I looked for a Fermi velocity of 11.933 ×10⁵ m/s, within 0.200 ×10⁵ m/s, among 9 crystals that contain tin. Each candidate was calculated in turn, using PBE in GPAW 26.7.0. Earlier calculations give the mean nearest-neighbour distance for each candidate:

| candidate | structure | mean nearest-neighbour distance (Å) |
|---|---|---|
| Mo2GeSn | P3m1 | 2.624 |
| CoCu2Sn | P4/mmm | 2.635 |
| SiSn2C | Pmm2 | 2.190 |
| SiSn | I-4m2 | 2.782 |
| TaSnPbC | Pmm2 | 2.344 |
| ZnNiRuSn | P4mm | 2.655 |
| SnPbSbP | R3m | 2.776 |
| AgPdSn2 | P-3m1 | 2.783 |
| GeSn2C | Pmm2 | 2.259 |

For crystals that contain tin, earlier results show a clear trend. A larger mean nearest-neighbour distance usually means a higher Fermi velocity. So I picked candidates with that in mind.

The first run was for SiSn2C. It gave a Fermi velocity of 6.013 ×10⁵ m/s. Too low. Next was CoCu2Sn, with a larger mean nearest-neighbour distance of 2.635 Å. The result was 3.709 ×10⁵ m/s. CoCu2Sn went the wrong way, despite the rule of thumb. Mean nearest-neighbour distance clearly isn't the whole story. The search continued. Since we are below the target, the next candidate should have a larger mean nearest-neighbour distance. We choose SiSn, whose mean nearest-neighbour distance is 2.782 Å, and get 12.041 ×10⁵ m/s. That matches 11.933 ×10⁵ m/s within the tolerance. This is the one. It took three runs.